Locating the biaxial strain in the (100) plane that yields a desired mean nearest-neighbour distance for HfTiMo2Si8 (Pm)

We determine the biaxial strain in the (100) plane at which HfTiMo2Si8 (Pm) attains a mean nearest-neighbour distance of 2.4848 Å to within 0.0010 Å, using PBEsol in the unnamed plane-wave code. The accessible settings are restricted to -1.6, -0.8, 0, +0.8 and +1.6 %.

At -1.6 %, the initial calculation yields 2.4797 Å.

The value obtained so far is too low. It is known that stretching a crystal usually moves its atoms apart, so the search moves to 0 % and obtains 2.4900 Å.

A straight line through the last two runs reaches the target at about -0.81 %. The nearest available setting, -0.8 %, gives 2.4847 Å.

The search is complete after three runs, since this value matches the target within the tolerance.